Locating the pressure at which Sr2ZrSnO6 (P4/mmm) reaches a set band gap

The question for Sr2ZrSnO6 (P4/mmm) is which pressure gives a band gap of 2.51 eV within 0.03 eV. Runs with PBEsol in FLEUR settle it. The crystal structures had been relaxed with PBE before these calculations. Calculations can be done at 0, 3, 6 and 9 GPa only, which sets the resolution of the answer.

At 0 GPa, the first result is 2.29 eV. Run one was made at the edge of the available settings. Its value was too low, which leaves settings on one side only. Setting 3 GPa comes next and gives 2.51 eV. This is within the tolerance, so the search stops here.